# Finding the biaxial strain in the (001) plane that gives BaFe2S4 (I4/m) the wanted mean nearest-neighbour distance

The task here is to find the biaxial strain in the (001) plane at which BaFe2S4 (I4/m) has a mean nearest-neighbour distance of 2.374 Å, allowing 0.001 Å either way. The calculations use PBE in GPAW 26.7.0. I can only run the calculation at the following settings: 0, +0.8, +1.6 and +2.4 %.

My first run is at 0 %. The result is 2.366 Å. My result is too low at this point. Since stretching a crystal usually moves its atoms apart, the next setting should be +1.6 %. It gives 2.374 Å. That meets the tolerance, and the search is complete.